### Looking for a target volume per atom among crystals of space group Pn-3m

Take 8 crystals of space group Pn-3m. We're looking for a volume per atom of 38.45 Å³, to within 1.00 Å³. We compute one candidate at a time, with PBE in VASP 6.6.1.

The table lists the mean atomic mass for each candidate. We have those numbers already.

<table>
<tr><th>candidate</th><th>mean atomic mass (u)</th></tr>
<tr><td>Y2Ga</td><td>82.5</td></tr>
<tr><td>AlO2</td><td>19.7</td></tr>
<tr><td>Nb2O</td><td>67.3</td></tr>
<tr><td>Ca2Hf</td><td>86.2</td></tr>
<tr><td>Sb2Se</td><td>107.5</td></tr>
<tr><td>B2N</td><td>11.9</td></tr>
<tr><td>Sn2C</td><td>83.1</td></tr>
<tr><td>Ba2O</td><td>96.9</td></tr>
</table>

In crystals of space group Pn-3m, earlier results link the two. A higher mean atomic mass mostly means a larger volume per atom. We let that steer the choice.

Let's begin with Sb2Se. We get 40.04 Å³. Too high. So next we want a lower mean atomic mass. That's Ba2O, at 96.9 u. It gives 38.97 Å³. Good. This is the crystal we wanted.